The volume per atom of MoN (NiAs type) as a function of strain along [1-100] under uniaxial stress

Our task is to find the strain along [1-100] under uniaxial stress that brings the volume per atom of MoN (NiAs type) to 9.81 Å³, within 0.01 Å³. Each trial is a calculation with PBE, run in Quantum ESPRESSO. The available settings are limited to -4.5, -3, -1.5 and 0 %. Other settings cannot be computed.

The search begins at 0 %, and this run gives 10.04 Å³. Here the result is too high. Since stretching a crystal usually gives it more volume, we can tell where to look rather than guess. The next run uses -1.5 %, and it yields 9.96 Å³.

The last two runs define a straight line. It meets the target at about -4.3 %, so we take the nearest setting, -4.5 %. The result is 9.81 Å³. That is close enough to 9.81 Å³, and we can stop here.